### Identifying a crystal with a given formation energy among crystals that contain tin

We sought to identify which of 13 crystals that contain tin has a formation energy of -1.4662 eV/atom, to within 0.0900 eV/atom, by calculating the formation energy of one candidate at a time with PBE in SIESTA. For reference, the previously calculated volume per atom of each candidate is given in the table.

| candidate | structure | volume per atom (Å³) |
|---|---|---|
| Cs4TiSnI12 | R-3m | 45.91 |
| MgSnO3 | R-3 | 12.02 |
| ZrGe2SnO6 | Fm-3m | 13.90 |
| SiSn6O8 | P6_3mc | 19.18 |
| Ca2RuSnO6 | I4/m | 12.60 |
| InCuAu2Sn | P3m1 | 20.78 |
| Cu4SiSnO8 | P2/m | 10.62 |
| Si2Sn | I4/mmm | 19.92 |
| Ag2AuSn | P3m1 | 19.98 |
| Si2GeSnO8 | Immm | 9.70 |
| SiGe2SnO8 | P2 | 10.00 |
| Cu5Au4Sn3 | P3m1 | 17.15 |
| Al3Sn | I4/mmm | 19.67 |

For crystals that contain tin, previous calculations indicate that those with a larger volume per atom mostly also have a higher formation energy, and the next candidate was chosen on this basis. SiGe2SnO8 was calculated first, with a formation energy of -1.7366 eV/atom. To raise the value, a candidate with a larger volume per atom was selected. Ca2RuSnO6, with 12.60 Å³, gave -1.9747 eV/atom. Against expectation, Ca2RuSnO6 took the value further from the target. The volume per atom therefore does not determine the outcome on its own, and the search proceeded. With the result below the target, the search moved to Cu5Au4Sn3, whose volume per atom is larger at 17.15 Å³, and obtained 0.0513 eV/atom. Linear estimation from the two most recent results points to a volume per atom of about 13.74 Å³. Among the remaining crystals, ZrGe2SnO6, with 13.90 Å³, is closest and gave -1.5230 eV/atom. This crystal thus satisfies the target of -1.4662 eV/atom and concludes the search.